We look for the biaxial strain in the (001) plane at which InAu2Pd (P4/mmm) has a maximum zone-centre phonon frequency without LO shift of 174.11 cm⁻¹, within 1.00 cm⁻¹. The runs use PET-MAD-S 1.6 in UPET. The calculations are restricted to the settings -3, -2, -1 and 0 %.

The search begins at 0 %, where the value is 154.74 cm⁻¹. The first run used a setting at one end of the range, and its value was too low. Only settings on one side remain, so the next run uses −1 %. It gives 162.82 cm⁻¹. A line through the last two points meets the target at about −2.4 %. The run at −2 %, the nearest setting, yields 167.79 cm⁻¹. A straight line through the last two runs reaches the target at about −3.3 %. The nearest available setting is −3 %, which gives 174.29 cm⁻¹. The result lies within the tolerance, and the search stops here, after four runs.